**Looking through crystals that contain palladium for the right volume per atom**

Among 14 crystals that contain palladium, I looked for one with a volume per atom of 11.01 Å³, within 0.30 Å³, calculating one at a time with PBEsol in VASP.

The mean atomic mass was already known for every candidate, as listed below.

| candidate | structure | mean atomic mass (u) |
|---|---|---|
| NiAu2PdSn4 | P-3m1 | 129.2 |
| Co2Pd | Immm | 74.8 |
| Co4PdPt2Rh | P2/m | 104.4 |
| NiPd2RuGe2 | P-6m2 | 86.3 |
| Fe3Co2Ni6Pd | Pm | 62.0 |
| MgTiPd2 | P4/mmm | 71.3 |
| InAu2Pd | I-4m2 | 153.8 |
| Co2Pd | P6_3/mmc | 74.8 |
| Pd4SiGe | P-6 | 87.7 |
| Cu3Au2PdSn6 | R3 | 116.9 |
| V3Pd2 | I4/mmm | 73.1 |
| Mn2Ni3Pd2Pt | Pmm2 | 86.7 |
| Fe2PdRu | P4/mmm | 79.8 |
| MnFeCo2Ni2Pd2 | Pmmm | 69.9 |

For crystals that contain palladium, previous results suggest that the mean atomic mass and the volume per atom mostly rise together. Candidates with a higher mean atomic mass should therefore have a larger volume per atom, and I chose on that basis.

Starting with MgTiPd2, I got a volume per atom of 15.68 Å³. Too high, so I picked Fe3Co2Ni6Pd, whose mean atomic mass of 62.0 u is lower. Its result was 10.98 Å³. Since this is within the tolerance, this crystal is the answer, found after two runs.